This page tracks a search: what share of Sb replaced by P brings the density of InSb (I-4m2) to 5.13 g/cm³, to within 0.04 g/cm³? The calculations use PBE in CP2K 2026.2. We pick the answer from 0, 33.3, 66.7 and 100 %, because those are the only settings we can run.

The first run, at 66.7 %, gives 4.88 g/cm³. The value is too low. With only one run we cannot tell the direction, so a second run at 100 % follows and gives 4.53 g/cm³. Fitting a straight line to the last two runs puts the target near 43 %. We take 33.3 %, the closest setting, which yields 5.13 g/cm³. With this result inside the tolerance, the search is complete.